A target surface energy among films that contain gallium

Here are 11 films that contain gallium. We want one whose surface energy comes to 0.56 J/m², within 0.04 J/m². Candidates are calculated one after another with SevenNet-l3i5 in SevenNet 0.13.0.

For each candidate, the mean nearest-neighbour distance comes from earlier calculations. They are listed below.

| candidate | crystal structure | film | mean nearest-neighbour distance (Å) |
|---|---|---|---|
| AlGaCo2(110) | P4/mmm | 6.1 Å | 2.4437 |
| Al2Ga(100) | C2/m | 14.1 Å | 2.8031 |
| Ga2SbAs(11-20) | P3m1 | 4.2 Å | 2.4572 |
| Al4GaAs5(11-20) | R3m | 6.1 Å | 2.4579 |
| Al3Ga2(010) | C2/m | 10.3 Å | 2.7648 |
| KZn2Ga2(100) | P4/nmm | 8.9 Å | 2.7706 |
| Al2Ga2PN3(110) | Fmm2 | 11.9 Å | 1.9343 |
| Ga3Os(001) | P4_2/mnm | 6.7 Å | 2.4670 |
| Ga5AsP4(010) | Cm | 5.8 Å | 2.3647 |
| MgGaIn2(110) | I-4m2 | 4.4 Å | 3.0837 |
| GaAlAs2(11-20) | P3m1 | 8.0 Å | 2.4471 |

Past calculations on films that contain gallium point to a trend. A larger mean nearest-neighbour distance mostly comes with a lower surface energy. This guides the choice of candidates.

First up is Ga2SbAs(11-20), with a result of 0.37 J/m².

This is below the target. A candidate with a smaller mean nearest-neighbour distance should help, and Ga5AsP4(010) has one, at 2.3647 Å. Its result is 0.71 J/m².

The last two results define a straight line. It reaches the target at a mean nearest-neighbour distance of roughly 2.4055 Å. AlGaCo2(110), at 2.4437 Å, is the nearest candidate left, and it gives 1.58 J/m².

The result for AlGaCo2(110) moved away from the target, against the rule of thumb. So the mean nearest-neighbour distance is not all that counts. The search goes on. As the last result is too high, we pick GaAlAs2(11-20), whose mean nearest-neighbour distance of 2.4471 Å is larger, and find 0.57 J/m².

That makes this crystal the answer. It took four runs to find it.